The task is to find, among 10 crystals that contain bismuth, a crystal with a band gap of 1.4 eV, within 0.1 eV. Candidates are calculated one after another with r2SCAN in GPAW 26.7.0. Before the present calculations, all structures were relaxed with PBE. The following table gives the known mean atomic mass of every candidate.

```
candidate    structure  mean atomic mass (u)
CsRbPdBiAs        Amm2                 121.7
Al3BiO6             Cm                  38.6
InBiO3             R32                  74.4
LuScBi2O6         P3m1                  73.4
Ge2Bi2Te5           Cm                 133.5
Li2NbBiO6          R-3                  41.2
CaSnBi2O6          R-3                  67.3
Ga3InBiSb2P         Cm                 100.9
In4BiSb3         P-4m2                 129.2
ScBiO3        P6_3/mmc                  60.4
```

The choice is guided by earlier results for crystals that contain bismuth, which show that those with a higher mean atomic mass mostly have a smaller band gap.

1. The search opens with Al3BiO6. Its band gap is 1.7 eV.
2. The value is above the target, which points to a higher mean atomic mass. Accordingly, Li2NbBiO6 (mean atomic mass 41.2 u) is calculated and gives 1.6 eV.
3. Too high. We move to a higher mean atomic mass and take ScBiO3, whose mean atomic mass is 60.4 u. The result is 1.4 eV.

The result falls within the tolerance, and the search among the crystals stops here after three runs.